Calculations with LDA in VASP are made for one candidate after another, to find which of 13 crystals that contain fluorine has a density of 6.788 g/cm³ within 0.200 g/cm³. The following table lists the mean atomic mass of each candidate, which is already known.

| candidate | mean atomic mass (u) |
|---|---|
| Ba2IrO6F (Fm-3m) | 58.19 |
| TlNiF3 (cubic perovskite) | 64.01 |
| CuF (NiAs type) | 41.27 |
| KZnF3 (cubic perovskite) | 32.29 |
| NaF (P6_3/mmc) | 20.99 |
| CuF (wurtzite) | 41.27 |
| GeF2 (CdI2 type) | 36.88 |
| TlCoF3 (cubic perovskite) | 64.06 |
| LaF3 (Pmmn) | 48.98 |
| LiF (rock salt) | 12.97 |
| NaF (rock salt) | 20.99 |
| CsAuF3 (cubic perovskite) | 77.37 |
| InF3 (R-3c) | 42.95 |

For crystals that contain fluorine, previous results indicate that the density is mostly higher where the mean atomic mass is higher. Candidates are chosen accordingly. The first candidate is InF3, whose density comes out as 5.315 g/cm³. The value lies below the target. The next candidate has a higher mean atomic mass: Ba2IrO6F, at 58.19 u, which gives 7.732 g/cm³. From a straight line through the last two points, a mean atomic mass of about 52.24 u is expected to meet the target. LaF3 comes closest at 48.98 u and gives 6.921 g/cm³. This crystal is the one sought, and the search ends here.